The question is at which strain along [11-20] under uniaxial stress the uniaxial stress of Ge2Sb2Te5 (P-3m1) reaches -0.8 GPa, within 0.1 GPa. Calculations with r2SCAN+rVV10 in the unnamed code answer it. Runs are available only at -1.5, -0.75, +0.75 and +1.5 %.

The first run, at -0.75 %, gives -0.4 GPa. So far the value is too high. It is known that more stretching needs more tensile stress. The search therefore moves to -1.5 %, which gives -0.8 GPa. This is within the tolerance. The search ends here.